Among 9 crystals of space group P4/mbm, the search is for a crystal with a maximum zone-centre phonon frequency without LO shift of 313.4 cm⁻¹, allowing 40.0 cm⁻¹. Each candidate's maximum zone-centre phonon frequency without LO shift is computed in turn with PET-OMAD-S in UPET.

Previous calculations have established the mean nearest-neighbour distance of all the candidates, which are summarised in the table below.

```
candidate  mean nearest-neighbour distance (Å)
Na2HCl                                   2.493
WSe3                                     2.297
LiLa2Rh2                                 2.890
ScB2C2                                   1.707
Li2HCl                                   2.191
YB2C2                                    1.747
Ta3B2                                    2.231
Li2Pb5                                   3.140
LaB2C2                                   1.791
```

The choice of candidates is guided by a trend seen in earlier results for crystals of space group P4/mbm, in which a larger mean nearest-neighbour distance is mostly accompanied by a lower maximum zone-centre phonon frequency without LO shift. The search starts with Na2HCl, which gives 789.6 cm⁻¹. The last result lies above the target, which points to a crystal with a larger mean nearest-neighbour distance. LiLa2Rh2, at 2.890 Å, produces 293.6 cm⁻¹. That matches the target of 313.4 cm⁻¹, so this crystal is the one being looked for.